Which of 8 crystals of space group P-3m1 has a degree of spin polarisation near the Fermi level of 29.8 % within 2.0 %? To answer this, candidates were calculated one after another using r2SCAN+rVV10 as implemented in the unnamed plane-wave code.

The following table lists, for each candidate, the mean nearest-neighbour distance established in earlier calculations.

```
candidate,mean nearest-neighbour distance (Å)
Ga2Fe2Te5,2.65
VSnSe4,2.61
Ga2Fe2O5,1.93
CrGa2S4,2.30
Ga2CoS4,2.27
BaEuSi4,2.65
CrTe2,2.70
Ga2Fe2Se5,2.45
```

For crystals of space group P-3m1, earlier calculations indicate that the degree of spin polarisation near the Fermi level is mostly lower where the mean nearest-neighbour distance is larger. This relation informed the order in which candidates were examined. For Ga2CoS4, taken first, the result is 100.0 %. Being above the target, this result points to a larger mean nearest-neighbour distance. CrTe2, with 2.70 Å, was therefore calculated next and gives 29.6 %. This is the crystal sought, identified after two runs.